## Screening of crystals of space group P-6m2 for a set bulk modulus

Which of 12 crystals of space group P-6m2 has a bulk modulus of 231.65 GPa, within 10.00 GPa? The bulk modulus is calculated with PBEsol in SIESTA, one candidate at a time.

Earlier calculations give the mean nearest-neighbour distance for each candidate, as listed below.

```json
[
  {"candidate": "Al2SbAs", "mean nearest-neighbour distance (Å)": 2.7048},
  {"candidate": "TiNbCN", "mean nearest-neighbour distance (Å)": 2.0759},
  {"candidate": "RbBa2PCl2", "mean nearest-neighbour distance (Å)": 3.2024},
  {"candidate": "HfMoN2", "mean nearest-neighbour distance (Å)": 2.1950},
  {"candidate": "HfNbN2", "mean nearest-neighbour distance (Å)": 2.2136},
  {"candidate": "TiMoN2", "mean nearest-neighbour distance (Å)": 2.1416},
  {"candidate": "HfNbCN", "mean nearest-neighbour distance (Å)": 2.1508},
  {"candidate": "AlGaIn2O6", "mean nearest-neighbour distance (Å)": 1.9700},
  {"candidate": "Ba3SeS2", "mean nearest-neighbour distance (Å)": 3.1933},
  {"candidate": "Sr3Te2Se", "mean nearest-neighbour distance (Å)": 3.2260},
  {"candidate": "LiMg2", "mean nearest-neighbour distance (Å)": 3.0645},
  {"candidate": "Mg2TeSe", "mean nearest-neighbour distance (Å)": 2.8426}
]
```

The choice is guided by earlier results for crystals of space group P-6m2: those with a larger mean nearest-neighbour distance mostly have a lower bulk modulus.

1. Starting with Mg2TeSe, the bulk modulus comes out as 53.27 GPa.
2. Since the result is too low, HfNbCN is chosen for its smaller mean nearest-neighbour distance (2.1508 Å). It gives 234.46 GPa.

With the target of 231.65 GPa met within the tolerance, this crystal is the one that was looked for.